For Si3Ge5 (Pmm2), the question is at which biaxial strain in the (100) plane the mean nearest-neighbour distance reaches 2.409 Å, within 0.002 Å. Calculations with PET-OMat-S in UPET answer it one run at a time. Only the following settings can be computed: -1.5, -0.75, 0, +0.75 and +1.5 %.

We begin at 0 %, which gives 2.419 Å. The value so far is too high. Since stretching a crystal usually moves its atoms apart, the next setting to try is -1.5 %, on the side this points to. It gives 2.398 Å. Drawing a straight line through the two most recent results points to about -0.71 %. We take the closest setting, -0.75 %, and get 2.408 Å. This result is within the tolerance, which brings the search to an end.